We seek the strain along [010] under uniaxial stress that brings the uniaxial stress of HfTi2CrN4 (Cmmm) to −4.60 GPa. The tolerance is 0.40 GPa. Calculations use PET-OMat-S in UPET 0.3.1. Calculations are available only at -1, -0.5, +0.5 and +1 %.

We start at +1 %. This gives 4.13 GPa. The current result is too high. It is known that more stretching needs more tensile stress. The search therefore moves to −0.5 %, which gives −2.30 GPa.

A straight line through the last two runs reaches the target at about −1.04 %. The nearest available setting is −1 %. It gives −4.70 GPa. It matches the target of −4.60 GPa within the tolerance. No further runs are needed.

The following table gives every run in sequence.

```
strain (%)  uniaxial stress (GPa)
1                            4.13
−0.5                        −2.30
−1                          −4.70
```